Density of Zn2GeSnN4 (Pc) as a function of strain along [100] under uniaxial stress

Calculations with PBEsol in VASP are carried out at several settings of strain along [100] under uniaxial stress in order to determine where the density of Zn2GeSnN4 (Pc) reaches 6.304 g/cm³, within 0.007 g/cm³. The set of admissible settings is restricted to -2, -1, 0, +1 and +2 %.

The search begins at 0 %, where the result is 6.354 g/cm³.
At this stage the result is too high. It is known that stretching a crystal usually lowers its density. The search therefore moves to +2 %, where the calculated value is 6.284 g/cm³.
A linear estimate based on the last two results places the target near +1.4 %. The run is made at the closest available setting, +1 %, and yields 6.319 g/cm³.
The workflow reports no setting within the tolerance. The target of 6.304 g/cm³ falls between the results for the adjacent settings +1 % and +2 %. The smaller deviation occurs at +1 %, which gives 6.319 g/cm³, and a straight-line interpolation between the two results reaches the target at about +1.4 %.